### Finding the pressure at which GeTe (R3m) reaches a given band gap

At what pressure does the band gap of GeTe (R3m) reach 0.27 eV, to within 0.02 eV? We answer this with calculations using PBEsol in GPAW 26.7.0. The setting cannot be varied freely here, because results can be obtained at 0, 1.5, 3 and 6 GPa and at no other values.

At 6 GPa, the starting point, the result is 0.00 eV. With the first setting taken from one end of the range, the value it gives is too low, and so the search can only continue in one direction. Moving on to 1.5 GPa, we obtain 0.27 eV. The result is within the tolerance of the target, so we stop here, having made two runs.